Finding the pressure at which Al2In2Sb3As (Imm2) reached a chosen volume per atom

Using PBEsol in SIESTA, we searched for the pressure at which the volume per atom of Al2In2Sb3As (Imm2) came to 24.45 Å³, within 0.04 Å³. We were able to run the calculations at 0, 0.5, 1 and 2 GPa and at no other settings.

The first setting tried was 0 GPa, and the result was 24.65 Å³.

At this point the value was too high. From physics, pressure lowers the volume per atom. Following this, 0.5 GPa was run next and gave 24.44 Å³.

This was within the tolerance of the target, so the search ended.